## Searching single layers for a target electron affinity

This entry identifies which of 9 single layers has an electron affinity of 4.64 eV, within 0.05 eV. It calculates the electron affinity for one candidate at a time with PBEsol in GPAW.

Each candidate already has a calculated band gap from earlier work, listed here:

| candidate | band gap (eV) |
|---|---|
| CaMg2Cl6 | 5.50 |
| GeSnSb4Te2Se6 | 0.36 |
| CoNi2Cl6 | 0.27 |
| W2MoO6 | 1.16 |
| AlPS4 | 2.05 |
| HgI2 | 1.95 |
| Ge2Bi2Te5 | 0.85 |
| RbNbCl6 | 2.14 |
| BiSbTeS2 | 1.12 |

Among single layers, a larger band gap mostly goes with a smaller electron affinity, according to earlier results. The search uses this to choose candidates.

1. Starting with Ge2Bi2Te5, the search obtains 4.17 eV.
2. The value is too low, so CoNi2Cl6, with a smaller band gap of 0.27 eV, comes next and gives 5.91 eV.
3. A linear estimate from the last two results places the target near a band gap of 0.69 eV. The closest candidate left is GeSnSb4Te2Se6, at 0.36 eV, which yields 4.84 eV.

After three runs, the search stops with no crystal found. The results and the guiding rule give the wanted crystal a band gap between 0.36 eV and 0.85 eV, yet none of the untried candidates lies there. GeSnSb4Te2Se6 comes closest, with 4.84 eV.